### Screening crystals that contain arsenic by effective electron mass

Our search covers 14 crystals that contain arsenic. The target is an effective electron mass of 0.06 mₑ with a tolerance of 0.01 mₑ. Each step is one calculation with HSE06 in VASP 6.6.1. We start from values found in earlier calculations. The following table gives the band gap for each candidate.

```
candidate,band gap (eV)
In6SbAsP4 (C222),0.791
NaMg4As2P (P4/mmm),1.380
ZnSiAs2 (I-42d),1.819
Al6AsN5 (P31m),3.976
Al4Sb2AsP (Cm),1.500
HfIrAs (half-Heusler),0.384
NbRuAs (half-Heusler),1.046
MgGeAs2 (I-42d),1.541
Al3CuAs2Te2 (P-4m2),1.616
Ba2BiAsO6 (Fm-3m),2.616
InAsF6 (R-3),5.027
Be2SiSnSbAs3 (P1),0.923
Be2SiSnSb2As2 (P1),0.745
GaAlAs2 (P3m1),1.679
```

A trend from earlier results guides the choice. Among crystals that contain arsenic, those whose band gap is larger mostly have an effective electron mass that is larger.

The first candidate is Al6AsN5, which gives 0.28 mₑ.

That is too high, so next we pick a crystal with a smaller band gap: Ba2BiAsO6, at 2.616 eV. It gives 0.31 mₑ.

The rule of thumb fails for Ba2BiAsO6. Its result lies further from the target, so the band gap does not tell the whole story. We go on. We are above the target, so the next crystal should have a smaller band gap. Be2SiSnSb2As2 fits, with 0.745 eV, and gives 0.27 mₑ.

Too high. To bring the value down, we move to a smaller band gap. The next candidate is HfIrAs with 0.384 eV, and it gives 0.07 mₑ.

That is close enough to 0.06 mₑ, and the search ends with this crystal.